## Protocol: the strain along [11-20] under uniaxial stress needed for a target volume per atom of InGaZnO4 (R3m)

The question is at which strain along [11-20] under uniaxial stress the volume per atom of InGaZnO4 (R3m) reaches 11.773 Å³, within 0.005 Å³. I answer it with PBEsol calculations in VASP. I can run the calculations only at the following settings: -1, 0, +1 and +2 %.

I start at 0 %. The result is 11.710 Å³.

The last run left the value too low. Given that stretching a crystal usually gives it more volume, the next setting should be +1 %. With it I get 11.745 Å³.

Drawing a straight line through the last two runs puts the target at roughly +1.8 %. I take +2 %, the nearest available, and get 11.776 Å³.

That meets the target of 11.773 Å³ within the tolerance, and the search ends after three runs.